## A wanted mean nearest-neighbour distance for Si7C (Amm2) by adjusting the biaxial strain in the (001) plane

The question is which biaxial strain in the (001) plane gives Si7C (Amm2) a mean nearest-neighbour distance of 2.1309 Å, with a tolerance of 0.0010 Å. PET-OMat-S calculations in UPET 0.3.1 settle it. The available settings are -3.6, -2.4, -1.2 and 0 %. No other setting can be run.

A first run at 0 % yields 2.1483 Å. It is known that stretching a crystal usually moves its atoms apart. Because the current value is too high, the next run used -1.2 % and obtained 2.1406 Å. Drawing a straight line through the last two results puts the target near -2.7 %. The run at -2.4 %, the nearest setting, gives 2.1313 Å. This is within the tolerance. The search is complete after three runs.